The biaxial strain in the (100) plane at which the volume per atom of WO3 (P4/nmm) reaches 13.71 Å³, within 0.01 Å³, is determined from PBEsol calculations performed with VASP 6.6.1. Only the settings -1.5, -1, -0.5 and 0 % were accessible to the calculations.

A value of 13.94 Å³ results from the initial calculation at 0 %. The current value was too high. Given that stretching a crystal usually gives it more volume, a run at −0.5 % was carried out, and 13.86 Å³ was found. The target is estimated at roughly −1.44 % by a straight line through the last two points. The calculation is performed at the nearest available setting, −1.5 %, giving 13.71 Å³. The target of 13.71 Å³ is thus met within the tolerance, and no further runs were required.